We ask what biaxial strain in the (0001) plane brings the mean nearest-neighbour distance of GeSn (P3m1) to 2.5804 Å, allowing a deviation of 0.0020 Å. The answer is sought through calculations with r2SCAN in VASP. The search is confined to the settings -2, -1, 0, +1 and +2 %, since these are the only ones at which a run can be made.

We begin at 0 %, where the calculation gives 2.6030 Å.

It is known that stretching a crystal usually moves its atoms apart. With the current value too high, this fixes the side on which the search must continue, and the run with -2 % returned 2.5811 Å. That is close enough to 2.5804 Å, so no further run is needed.